### Basal-plane lattice thermal conductivity at 300 K across crystals that contain cadmium and the search for a target value

We want to find, among 10 crystals that contain cadmium, one with a basal-plane lattice thermal conductivity at 300 K of 5.4 W/(m K), give or take 0.6 W/(m K). I calculate the basal-plane lattice thermal conductivity at 300 K with r2SCAN in the unnamed plane-wave code for one candidate after the other.

Earlier calculations give the transverse speed of sound for every candidate, as follows:

```
candidate	transverse speed of sound (km/s)
Cd2HgS3 (P3m1)	1.70
CdS (wurtzite)	1.89
CdSiAs2 (I-42d)	2.63
ZnCdO2 (P-4m2)	2.00
CdSe (wurtzite)	1.64
Mg2ZnCdO4 (P3m1)	2.80
ZnCdO2 (P3m1)	1.99
CdPbAs2 (I-42d)	1.79
ZnCd3Te2Se2 (P3m1)	1.63
CdGeAs2 (I-42d)	2.37
```

The choice was guided by earlier results for crystals that contain cadmium, where those with a higher transverse speed of sound mostly had a higher basal-plane lattice thermal conductivity at 300 K.

Starting with CdPbAs2, the result was 8.3 W/(m K). Too high, so the search moved to a lower transverse speed of sound. The next candidate, ZnCd3Te2Se2 with 1.63 km/s, gave 5.3 W/(m K). That matches the target of 5.4 W/(m K) within the tolerance, so this is the crystal I was looking for. It took two runs to find it.